Screening films that contain tin for a target surface energy

The task is to find, among 13 films that contain tin, one with a surface energy of 0.34 J/m² to within 0.04 J/m². I run PET-OMat-S in UPET for one candidate after another. For each candidate, the mean nearest-neighbour distance from earlier calculations is:

\begin{tabular}{lrrr}
\hline
candidate & crystal structure & film & mean nearest-neighbour distance (Å) \\
\hline
TiSnS4(110) & Imma & 7.6 Å & 2.401 \\
Cd2Ni3Sn2(001) & C2/m & 9.8 Å & 2.564 \\
GaSn(100) & I-4m2 & 11.1 Å & 2.816 \\
CdSnTe3(11-20) & R3m & 4.4 Å & 2.863 \\
SnSb(001) & rock salt & 6.2 Å & 2.943 \\
PdPtSn8(100) & C222 & 6.4 Å & 2.773 \\
Si2GeSnC2(11-20) & P3m1 & 6.9 Å & 1.985 \\
SnPb4Se5(110) & I4/mmm & 9.1 Å & 2.997 \\
CoCu2Au3Sn6(10-10) & P-3m1 & 7.2 Å & 2.638 \\
HfTiNi2Sn2(110) & Pmn2\_1 & 7.6 Å & 2.512 \\
GeSnSb2Te5(010) & Cm & 12.4 Å & 2.858 \\
ZnSnN2(11-20) & P-6m2 & 5.4 Å & 2.073 \\
FeSn2(101) & I4/mcm & 4.1 Å & 2.574 \\
\hline
\end{tabular}

Earlier results for films that contain tin show that those with a larger mean nearest-neighbour distance mostly have a smaller value of surface energy. I use this to choose the next candidate. The search begins with CoCu2Au3Sn6(10-10). Its surface energy is 0.61 J/m². Above the target. A crystal with a larger mean nearest-neighbour distance comes next, GaSn(100) with 2.816 Å, giving 0.33 J/m². This is the crystal I was looking for, so the search ends here.